For CoPtIrRuSi8 (Pmm2), we search for the biaxial strain in the (001) plane that brings the mean nearest-neighbour distance to 2.366 Å, within 0.001 Å. Each run uses PBEsol in Quantum ESPRESSO. Only the settings -2.4, -1.2, 0, +1.2 and +2.4 % are available for a run, and the search stays within them.

At 0 %, the first calculation yields 2.359 Å. At this point the value is too low. The next run uses +2.4 %, because stretching a crystal usually moves its atoms apart, and it gives 2.374 Å. Drawing a straight line through the last two results, we expect the target at about +1.1 %. The closest setting we can use is +1.2 %, which yields 2.365 Å. The run at +1.2 % gives 2.365 Å, which meets the target of 2.366 Å. The search takes three runs.